**Strain along [11-20] under uniaxial stress as a handle on the band gap of CaPt3PbO8 (R3m)**

Using LDA in VASP 6.6.1, we vary the strain along [11-20] under uniaxial stress for CaPt3PbO8 (R3m) until its band gap comes to 0.286 eV, within 0.001 eV. The set of possible settings is limited to -1.5, 0, +1.5 and +3 %.

Our first run is at +3 %. It yields 0.157 eV. Starting from an extreme setting gave a value that is too low. That leaves settings on one side only, and the next run, with 0 %, gives 0.286 eV. This is within the tolerance, so the search ends here.